## A survey of crystals that contain barium in pursuit of a target mean nearest-neighbour distance

Which of 10 crystals that contain barium has a mean nearest-neighbour distance of 2.75 Å, within 0.05 Å? The mean nearest-neighbour distance is calculated with PBE+D3 in CP2K, one candidate at a time.

The mean atomic mass is already known for each candidate and is listed in the following table.

<table>
<tr><th>candidate</th><th>structure</th><th>mean atomic mass (u)</th></tr>
<tr><td>BaC2</td><td>P6/mmm</td><td>53.8</td></tr>
<tr><td>Ba2SbPO6</td><td>Fm-3m</td><td>52.3</td></tr>
<tr><td>Ba3Zn3P2TeO14</td><td>P321</td><td>44.4</td></tr>
<tr><td>Ba3Zn3As2TeO14</td><td>P321</td><td>48.2</td></tr>
<tr><td>BaO</td><td>rock salt</td><td>76.7</td></tr>
<tr><td>Cs2BaPbI6</td><td>P4/mmm</td><td>137.2</td></tr>
<tr><td>BaSrHgBi2</td><td>Ima2</td><td>168.7</td></tr>
<tr><td>Ba3SrHg2Bi4</td><td>Cm</td><td>173.7</td></tr>
<tr><td>Ba3Zn3AsPTeO14</td><td>P3</td><td>46.3</td></tr>
<tr><td>BaAg2Se2</td><td>I4/mmm</td><td>102.2</td></tr>
</table>

In crystals that contain barium, as earlier calculations show, a higher mean atomic mass mostly coincides with a larger mean nearest-neighbour distance. The search takes this tendency as its guide.

1. The search starts with BaAg2Se2, which gives 2.90 Å.
2. With the value above the target, BaO is chosen for its lower mean atomic mass of 76.7 u. Its result is 2.78 Å.

This crystal fulfils the requirement, and no further candidates need to be examined.